**Crystals of space group Imm2 that contain carbon: picking a crystal by its formation energy**

The search covers 13 crystals of space group Imm2 that contain carbon. The goal is a formation energy of 0.32 eV/atom within 0.05 eV/atom, calculated for each candidate in turn with PBE in GPAW 26.7.0.

The table below lists the mean nearest-neighbour distance of each candidate, taken from earlier calculations.

| candidate | mean nearest-neighbour distance (Å) |
|---|---|
| Si3Ge2C | 2.0946 |
| Ti2Ta2NbC5 | 2.1959 |
| Si3GeC2 | 1.9997 |
| Li3SiC2 | 1.8722 |
| Ta4Nb4P7C | 2.4615 |
| Li3GeC2 | 1.8952 |
| Hf2NbCN2 | 2.2393 |
| Nb2CN | 2.2295 |
| Ta4Nb4PC7 | 2.2714 |
| HfTa2Nb2C5 | 2.2420 |
| NbW3C4 | 2.2015 |
| TaSi2C3 | 1.9399 |
| ZrSi4C5 | 1.9222 |

Among crystals of space group Imm2 that contain carbon, those with a larger mean nearest-neighbour distance mostly have a lower formation energy in earlier results, and this guides our choice.

NbW3C4 comes first, with a formation energy of -0.21 eV/atom.

Since the value falls short of the target, Si3GeC2 comes next, with a smaller mean nearest-neighbour distance of 1.9997 Å. It gives 0.14 eV/atom.

Joining the last two results by a straight line, you expect the target at a mean nearest-neighbour distance of about 1.8959 Å. You pick Li3GeC2, at 1.8952 Å, and get 0.30 eV/atom.

That matches the target of 0.32 eV/atom, and the search ends after three runs.